**Adjusting the share of Te replaced by Sb to reach a set maximum gap near the Fermi level in Mg2Zn2Hg3Te7 (Cm)**

Using HSE06 in the unnamed code, we determined the share of Te replaced by Sb required for the maximum gap near the Fermi level of Mg2Zn2Hg3Te7 (Cm) to equal 0.9 eV within 0.1 eV. Runs are available at 0, 4.76, 7.14 and 14.29 % and at no other settings.

We began at 4.76 %, which yielded 1.1 eV. With the value too high and only one run available, the direction was uncertain, so a second calculation was carried out at 0 %. It gave 1.3 eV. From a linear estimate through the last two runs, the target should be reached at roughly 9.5 %. At 7.14 %, the closest accessible setting, the value was 0.9 eV. With this value inside the tolerance, the search was concluded.